# Finding the share of Si replaced by Sn that gives Si3Ge3N8 (Pm) a chosen volume per atom

For Si3Ge3N8 (Pm), I searched for the share of Si replaced by Sn that gives a volume per atom of 11.2 Å³ within 0.2 Å³, using calculations with PET-MAD-S 1.6 in UPET 0.3.1. The settings available to me were 0, 33.3, 66.7 and 100 %, and no others.

My first run, at 66.7 %, gave 13.3 Å³.

The value was above the target, but with only one run I did not know in which direction to change the setting. I therefore tried 0 % next and got 11.3 Å³.

Since this lies within the tolerance, I took it as the final result and stopped.